The aim is to find the strain along [100] under uniaxial stress that brings the uniaxial stress of W2Si3Ge (Amm2) to 10.193 GPa, to within 1.000 GPa. Each run is a calculation with MACE-MPA-0 in MACE 0.3.16. Calculations are available only at -2, -1, +1 and +2 %.

The first run, at +1 %, gives 5.061 GPa. So far the value is too low. It is known that more stretching needs more tensile stress, and this points to +2 % as the next setting. The calculation there gives 9.829 GPa. This meets the target of 10.193 GPa within the tolerance, which ends the search.